Finding the strain along [11-20] under uniaxial stress that gives SnS2 (P6_3mc) a chosen transverse strain

At what strain along [11-20] under uniaxial stress does the transverse strain of SnS2 (P6_3mc) reach -0.577 %, within 0.050 %? Calculations with MACE-MPA-0+D3(BJ) in MACE answer this. The choice of settings is fixed. Calculations can be done at -2, -1, +1 and +2 %, and at no other values.

We start at +1 %. The result is -0.274 %.

We know that a crystal that is stretched in one direction usually shrinks across it. The current value is too high. This points to +2 % as the next setting. The result is -0.547 %. That is close enough to -0.577 %. The search stops after two runs.